### Which strain along [100] under uniaxial stress gives the volume per atom we want for SiPbCl6 (C2)

We want the strain along [100] under uniaxial stress at which SiPbCl6 (C2) has a volume per atom of 29.106 Å³, to within 0.020 Å³. To find it we run MACE-MPA-0+D3(BJ) in MACE 0.3.16 at several settings. Runs are possible only at -2.4, -1.2, 0, +1.2 and +2.4 %.

Our first setting is +1.2 %. It gives 29.186 Å³. The current result is too high. It helps to recall that stretching a crystal usually gives it more volume. Following that, we moved to −1.2 %, with a result of 28.994 Å³. Drawing a straight line through the last two points puts the target near +0.2 %. So we go to 0 %, which gives 29.096 Å³. Target reached: 0 % gives 29.096 Å³, close enough to 29.106 Å³.